Required share of Sn replaced by Ge for a target transverse speed of sound in ScAuSn (half-Heusler)

This memo tracks a search on ScAuSn (half-Heusler). The share of Sn replaced by Ge is varied until the transverse speed of sound is 2.310 km/s within 0.004 km/s. All runs use PBEsol in the unnamed code. We can run at 0, 25, 50, 75 and 100 % and at no other setting.

Start at 0 %. Result: 2.346 km/s. The first run used a setting at the end of the range. Its result was too high. Only settings on one side remain. The next run uses 50 %. It gives 2.308 km/s. The result is close enough to 2.310 km/s. The search ends here, after two runs. By interpolation, the setting for exactly 2.310 km/s is about 47.4 %.